**Screening crystals that contain palladium for a desired Young's modulus**

Among 8 crystals that contain palladium, one with a Young's modulus of 227.6 GPa within 5.0 GPa is sought. Candidates are calculated one after the other with PET-OMat-S using UPET 0.3.1. The volume per atom of each candidate is known from earlier calculations and is listed in the following table.

```
candidate   structure  volume per atom (Å³)
Zr2VPd3Si3       Amm2                15.823
Co6NiPd            Pm                11.495
NiPdPtRu         Pmmm                13.924
Pd5PtGe3         Amm2                15.556
Co2Pd4Si3        Amm2                13.300
LaPd2Si          R-3m                20.382
MnCoCu5Pd        Pmm2                12.405
NiPd3Ge4           Pm                15.916
```

For crystals that contain palladium, previous results suggest that the volume per atom and the Young's modulus tend to move in opposite directions: those with a larger volume per atom mostly have a lower Young's modulus. This serves as a guide in the present search. As the first candidate, LaPd2Si is calculated, yielding a Young's modulus of 56.2 GPa. The result is below the target, which points to a crystal with a smaller volume per atom. For MnCoCu5Pd, with a volume per atom of 12.405 Å³, the value obtained is 137.5 GPa. To raise the result, a candidate with a smaller volume per atom is selected, namely Co6NiPd (11.495 Å³). It yields 230.8 GPa. The calculation for Co6NiPd gives 230.8 GPa, which satisfies the target of 227.6 GPa. The search thus ends after three runs.